### Finding a crystal with a given volume per atom among crystals of space group R-3c that contain sulfur

We look for a crystal with a volume per atom of 19.00 Å³, within 0.30 Å³, among 9 crystals of space group R-3c that contain sulfur. Each candidate is calculated separately with PBEsol, using Quantum ESPRESSO. For all candidates, the mean atomic mass is known in advance, as shown below.

```json
[
  {"candidate": "AlGaS3", "mean atomic mass (u)": 38.6},
  {"candidate": "Fe2S3", "mean atomic mass (u)": 41.6},
  {"candidate": "Al2S3", "mean atomic mass (u)": 30.0},
  {"candidate": "AlInS3", "mean atomic mass (u)": 47.6},
  {"candidate": "LaAlS3", "mean atomic mass (u)": 52.4},
  {"candidate": "Ca4PdS6", "mean atomic mass (u)": 41.7},
  {"candidate": "NaS3N", "mean atomic mass (u)": 26.6},
  {"candidate": "In2S3", "mean atomic mass (u)": 65.2},
  {"candidate": "Mn2S3", "mean atomic mass (u)": 41.2}
]
```

Among crystals of space group R-3c that contain sulfur, a higher mean atomic mass has mostly gone together with a larger volume per atom in earlier results, and the search uses this as a guide.

1. For LaAlS3, the first candidate, the result is 19.95 Å³.
2. Since the last result is too high, AlInS3 is chosen next for its lower mean atomic mass of 47.6 u. The calculation gives 19.04 Å³.

This crystal is therefore the one that was looked for, and the search ends here.